Search among cadmium-doped crystals that contain scandium for a given change in volume per atom

Which of 12 cadmium-doped crystals that contain scandium has a change in volume per atom of −0.758 % within 0.070 % is determined by PET-MAD-S 1.6 calculations in UPET, one candidate at a time.

Earlier calculations give the distance to the site's neighbours of each candidate, listed below.

<table>
<tr><th>candidate</th><th>crystal structure</th><th>defect</th><th>mean distance to neighbours (Å)</th></tr>
<tr><td>Sc2AlSi2</td><td>P4/mbm</td><td>Cd-doped, cell of 30 atoms</td><td>2.67</td></tr>
<tr><td>ScGaInSb3</td><td>I4mm</td><td>Cd-doped, cell of 30 atoms</td><td>2.96</td></tr>
<tr><td>ScInCu2</td><td>Heusler</td><td>Cd-doped, cell of 32 atoms</td><td>2.74</td></tr>
<tr><td>Sc6In2CN</td><td>Fm-3m</td><td>Cd-doped, cell of 40 atoms</td><td>3.16</td></tr>
<tr><td>Mg2Sc</td><td>P6_3/mmc</td><td>Cd-doped, cell of 24 atoms</td><td>3.20</td></tr>
<tr><td>ScAuSn</td><td>half-Heusler</td><td>Cd-doped, cell of 48 atoms</td><td>2.86</td></tr>
<tr><td>ScInPdPt</td><td>F-43m</td><td>Cd-doped, cell of 32 atoms</td><td>2.85</td></tr>
<tr><td>Sc4AlN5</td><td>I4/m</td><td>Cd-doped, cell of 30 atoms</td><td>2.33</td></tr>
<tr><td>Sc2InN3</td><td>P-3m1</td><td>Cd-doped, cell of 48 atoms</td><td>2.37</td></tr>
<tr><td>ScAlGaN3</td><td>I4mm</td><td>Cd-doped, cell of 30 atoms</td><td>2.29</td></tr>
<tr><td>Sc5AlN6</td><td>P2/m</td><td>Cd-doped, cell of 24 atoms</td><td>2.36</td></tr>
<tr><td>Sc2GaN3</td><td>Cmc2_1</td><td>Cd-doped, cell of 36 atoms</td><td>2.33</td></tr>
</table>

The choice is guided by earlier results for cadmium-doped crystals that contain scandium: where the distance to the site's neighbours is larger, the change in volume per atom is mostly smaller.

We start with Cd-doped ScAuSn, which gives 0.526 %. The result is too high. Next is Cd-doped Mg2Sc, whose distance to the site's neighbours is larger (3.20 Å), giving −0.772 %. This is within tolerance of the target, −0.758 %, so this crystal is the one sought. The search took two runs.